The aim here is to find the share of N replaced by C at which Li2MnN2 (P-3m1) has a gap between filled and empty levels of 0.23 eV to within 0.03 eV. We address this with r2SCAN in VASP. Runs are available at 0, 4.17, 6.25 and 12.5 % and at no other settings.

Our first calculation was done at 12.5 %. It yields 0.00 eV. Because the first run was already at a limit of the range and came out too low, the remaining choices all fall on one side. 6.25 % was next in line and produced 0.21 eV. That result lies within the tolerance, and no further runs were needed. The search took two runs in total.